**Screening crystals of three elements by Debye temperature**

Among 14 crystals of three elements, one with a Debye temperature of 200.5 K is sought, within 10.0 K. The candidates are calculated one by one with PET-OMat-S in UPET. Each candidate has a known volume per atom from previous calculations. The table shows these values.

```
candidate,volume per atom (Å³)
Ni2CuIr3 (P3m1),13.164
Ti3Ni4Si (Pm),12.985
Ga3B2P5 (R3m),16.996
ZnFe6Si (R-3m),11.253
LaHS (P4/nmm),17.988
LaInGe (P-6m2),26.713
VNiCu (Imm2),11.784
InCuSe2 (Ima2),25.340
HfMoN (Pm),13.651
Cu2PtW (P4/mmm),14.105
CrGaP (P-62m),13.219
Li4ZrTi3 (I4mm),19.397
Mn2Al3Co (P4/mmm),12.682
Hf3C2N (I4/mmm),12.246
```

Candidates are chosen with one trend in mind. In earlier results for crystals of three elements, those with a larger volume per atom mostly show a lower Debye temperature.

Candidate one is LaHS. Its calculated Debye temperature is 360.6 K.

The value is too high. The next crystal, InCuSe2, has a larger volume per atom of 25.340 Å³. The result is 217.2 K.

A straight line through the last two results puts the target at a volume per atom of about 26.196 Å³. Of the crystals left, LaInGe comes nearest, with 26.713 Å³. It gives 204.0 K.

The search is complete after three runs. This crystal meets the target.